### Finding the pressure at which AlGaPN (R3m) reaches a set lattice parameter c

Using PET-MAD-S 1.6 in UPET, I search for the pressure that gives AlGaPN (R3m) a lattice parameter c of 17.247 Å, with a tolerance of 0.010 Å. Only the following settings can be used for a run: 0, 2, 4, 6 and 8 GPa.

The first run, at 0 GPa, gives 17.366 Å. At this point the result was too high. It is known that pressure usually shortens the lattice parameters, so the next run used 4 GPa and gave 17.246 Å. With that, the target is met and no further runs are needed. If I interpolate between the runs, exactly 17.247 Å corresponds to roughly 3.97 GPa.